For Si5SnC6 (P3m1), the strain along [0001] under uniaxial stress giving a density of 4.14 g/cm³ within 0.01 g/cm³ is sought through SevenNet-l3i5 calculations in SevenNet. The accessible settings are limited to -4.5, -3, -1.5 and 0 %.

Initially, at -3 %, the value is 4.10 g/cm³. Physical reasoning sets the next step: stretching a crystal usually lowers its density. As the value is too low, the search continues at -4.5 % and obtains 4.14 g/cm³. Since this matches the target of 4.14 g/cm³ within the tolerance, no further runs are needed.